Which of 13 films with (10-10) faces has a net spin moment per atom of 1.64 μB, within 0.07 μB? The net spin moment per atom is calculated with PBE in VASP, one candidate at a time.

The table gives the mean nearest-neighbour distance of the candidates, known from earlier calculations.

| candidate | crystal structure | film | mean nearest-neighbour distance (Å) |
|---|---|---|---|
| CoAg(10-10) | R-3m | 3.9 Å | 2.504 |
| Zn3CuO4(10-10) | – | 11 Å, Cu at the surface | 1.939 |
| MnZnTe2(10-10) | – | 11 Å, Te at the surface | 2.834 |
| Hf2CrN3(10-10) | P-3m1 | 11.0 Å | 2.075 |
| Ni2Pd(10-10) | CdI2 type | 6.9 Å | 2.452 |
| ZnCo(10-10) | NiAs type | 9.0 Å | 2.466 |
| CoRu(10-10) | P-3m1 | 6.9 Å | 2.481 |
| MnTe(10-10) | NiAs type | 11.0 Å | 2.808 |
| Co2Rh(10-10) | CdI2 type | 9.0 Å | 2.445 |
| CrGeTe2(10-10) | P-3m1 | 7.2 Å | 2.800 |
| MnCrSe2(10-10) | P-3m1 | 6.6 Å | 2.595 |
| FePd(10-10) | R-3m | 6.3 Å | 2.528 |
| Mn3Bi2P(10-10) | – | 11 Å, P at the surface | 2.715 |

Among films with (10-10) faces, a larger mean nearest-neighbour distance has mostly gone with a larger net spin moment per atom in earlier results, and the search uses this as a guide.

1. Starting with Mn3Bi2P(10-10), the result is 1.79 μB.
2. Too high, so the search moves to a smaller mean nearest-neighbour distance. The choice is MnCrSe2(10-10), with 2.595 Å, which gives 1.98 μB.
3. Against the rule of thumb, MnCrSe2(10-10) moved the result away from the target. The mean nearest-neighbour distance alone does not decide the outcome. Since the value lies above the target, Co2Rh(10-10) is chosen next for its smaller mean nearest-neighbour distance of 2.445 Å. It yields 1.38 μB.
4. Drawing a straight line through the last two results gives a mean nearest-neighbour distance of about 2.510 Å. CoAg(10-10), with 2.504 Å, lies nearest and yields 0.95 μB.
5. The result for CoAg(10-10) moved away from the target, against the rule of thumb, so the mean nearest-neighbour distance is not all that counts. Since the value lies below the target, FePd(10-10) is chosen next for its larger mean nearest-neighbour distance of 2.528 Å. It yields 1.66 μB.

Its result meets the target of 1.64 μB within the tolerance, and the search among the crystals ends.